### Selenium-doped crystals screened for change in volume per atom

The task is to find, among 11 selenium-doped crystals, one with a change in volume per atom of 1.82 %, within 0.20 %. Candidates are calculated one by one with r2SCAN in VASP 6.6.1.

The table lists the distance to the site's neighbours of each candidate from earlier calculations.

\begin{tabular}{lrrr}
\hline
candidate & crystal structure & defect & mean distance to neighbours (Å) \\
\hline
InCuO2 & R-3m & Se-doped, cell of 28 atoms & 2.1076 \\
Zr3HfSi4S4 & I4mm & Se-doped, cell of 24 atoms & 2.7508 \\
Bi2TeO2 & I4/mmm & Se-doped, cell of 25 atoms & 3.7144 \\
CuAgS & Pnma & Se-doped, cell of 24 atoms & 2.4797 \\
BaAgAs & P6\_3/mmc & Se-doped, cell of 24 atoms & 2.8259 \\
Ga3InAs4 & P3m1 & Se-doped, cell of 48 atoms & 2.5851 \\
GaIn3As2P2 & R3m & Se-doped, cell of 32 atoms & 2.6601 \\
Al2Ga4As3P3 & Pm & Se-doped, cell of 24 atoms & 2.5482 \\
Ti8C5 & R-3m & Se-doped, cell of 26 atoms & 2.4581 \\
Sn2TeS & R-3m & Se-doped, cell of 28 atoms & 3.0063 \\
Ga3SbAs2 & P3m1 & Se-doped, cell of 24 atoms & 2.6046 \\
\hline
\end{tabular}

We rely on a trend seen in selenium-doped crystals. There, the change in volume per atom is mostly smaller when the distance to the site's neighbours is larger. The trend applies only to selenium-doped crystals.

The first candidate is Se-doped GaIn3As2P2. Its change in volume per atom comes out at 1.27 %.

Too low. Next comes Se-doped Al2Ga4As3P3, whose distance to the site's neighbours is smaller at 2.5482 Å. Its result is 1.81 %.

This crystal is the one we were looking for. The search ends after two runs.